Among 9 films that contain tellurium, I want one whose electron affinity is 4.219 eV, within 0.020 eV. I run LDA in GPAW 26.7.0, one candidate after another. Before computing the values, I relaxed the structures with PBEsol.

Each candidate's band gap, taken from earlier calculations, is shown below.

```
candidate          crystal structure                     film  band gap (eV)
Pb3Te2S(100)                  I4/mmm                    4.5 Å          1.083
Al2TeC(11-20)                    R3m                    7.3 Å          0.780
Ge5Te2Se2S(010)                   Cm                    4.0 Å          0.903
AgBiTeO(100)                  P4/nmm                    8.1 Å          0.245
Sb4Te3Se3(010)                  C2/m                    8.3 Å          0.818
BaTe(110)                          –  10 Å, Ba at the surface          1.439
SnPb2Te2Se(10-10)              P-3m1                   15.4 Å          0.399
TlBiTeSe(11-20)                  R3m                    4.4 Å          1.161
HgTe(110)                          –  12 Å, Te at the surface          0.361
```

Earlier results for films that contain tellurium show that those with a larger band gap mostly have a smaller electron affinity. I use this to choose candidates. Al2TeC(11-20) comes first. It gives 4.120 eV. That is below the target. Next is SnPb2Te2Se(10-10), with a smaller band gap of 0.399 eV. Result: 4.210 eV. This is the crystal I was looking for.